### Searching crystals that contain germanium for a given shear modulus

The goal: among 17 crystals that contain germanium, find a shear modulus of 110 GPa. Within 4 GPa is fine. The shear modulus comes from SevenNet-0, run in SevenNet 0.13.0, candidate by candidate.

The table below shows the formation energy for each candidate. We have these from earlier calculations.

```
candidate,structure,formation energy (eV/atom)
TiNbGe4,F222,-0.4268
MgGeAsP,I2_12_12_1,-0.3140
SiGeO4,Cmmm,-2.1289
Pd4Si3Ge,R3,-0.4810
SiGeSn2O8,Immm,-1.8365
HfSiGe2O8,Pmmm,-2.2511
Co2Ni2Si3Ge,Pm,-0.4834
Zn4SiGeO8,I-4,-1.8225
ZnIn6GeN8,P3m1,0.0212
Ni4Si3Ge,Pmc2_1,-0.4554
Sc2SiGe,Amm2,-0.8470
ZrSi2GeN4O2,P1,-1.3980
Si8Ge5C,R3m,0.1649
CoNiRuGe6,P3m1,-0.1982
MgZnSiGeO6,R3,-2.1544
GeSn,wurtzite,0.0369
GeSn2N4,Pm,0.1663
```

In crystals that contain germanium, earlier results link the two the other way round. A higher formation energy mostly means a lower shear modulus. We let that steer the choice.

Start with Co2Ni2Si3Ge. It comes out at 44 GPa.

Below target. Next is SiGeSn2O8, whose formation energy is lower, at −1.8365 eV/atom. We get 107 GPa.

This crystal fits. The search ends here.